### Target volume per atom across crystals of space group C2 that contain phosphorus

Which of 11 crystals of space group C2 that contain phosphorus has a volume per atom of 22.5 Å³, within 0.3 Å³? The volume per atom is calculated with PBEsol in the unnamed plane-wave code, one candidate at a time. The mean atomic mass is already known for every candidate:

| candidate | mean atomic mass (u) |
|---|---|
| Mg3Si2GeP6 | 32.3 |
| Ga3AsP2O12 | 29.9 |
| Zn2Sn2AsP3 | 67.0 |
| Cd2Si2Sb3P | 84.7 |
| Mg2Ge2AsP3 | 45.2 |
| InPSe2S2 | 61.3 |
| Zn3Si2GeP6 | 42.6 |
| Zn2Si2As3P | 55.3 |
| Zn2Sn2As3P | 78.0 |
| Zn2Ge2SbP3 | 61.3 |
| Al3Ga2InSb4P2 | 73.7 |

Within crystals of space group C2 that contain phosphorus, earlier results indicate that the volume per atom is mostly larger where the mean atomic mass is higher. This guides which candidate comes next. The first run, on Cd2Si2Sb3P, yields 27.2 Å³. Above the target. Next is InPSe2S2, whose mean atomic mass is lower at 61.3 u, giving 25.6 Å³. Since the result lies above the target, Mg2Ge2AsP3 comes next, with a lower mean atomic mass of 45.2 u. Its value is 22.6 Å³. This crystal is the one sought, and the search ends.